We search 16 crystals that contain aluminium for a longitudinal speed of sound of 6.79 km/s within 0.20 km/s, calculating each candidate separately with PET-OMAD-S in UPET. Each candidate comes with a known mean atomic mass, listed below.

| candidate | mean atomic mass (u) |
|---|---|
| Al2AsN (P-4m2) | 35.72 |
| Al2In2SbAs3 (Fmm2) | 78.77 |
| ZrAl (P4/mmm) | 59.10 |
| Ti3AlC (Pm-3m) | 36.52 |
| Al6Se7 (P2_1/m) | 54.98 |
| Al2GaIn3N6 (P3m1) | 46.02 |
| AlGa2N3 (I-4m2) | 34.74 |
| Zr4AlCd (P-6m2) | 84.05 |
| YScAlN3 (C2/m) | 33.81 |
| TaNbAl6 (P4/nmm) | 54.47 |
| Sc2AlInN4 (P2/m) | 35.97 |
| Al3AsP2 (P3m1) | 36.30 |
| V3Al2WC2 (P3m1) | 51.83 |
| Al2HgTe4 (P-42m) | 109.28 |
| Al3InSb4 (R3m) | 85.35 |
| Al2InCu3O6 (C2/m) | 37.95 |

In earlier results, crystals that contain aluminium whose mean atomic mass is higher mostly show a longitudinal speed of sound that is lower. The choice of candidates relies on this. We start with TaNbAl6, whose longitudinal speed of sound comes out as 6.33 km/s. Since the value is too low, we move to a lower mean atomic mass and calculate V3Al2WC2 (51.83 u), which yields 6.86 km/s. This is the crystal the search looks for, so the search stops.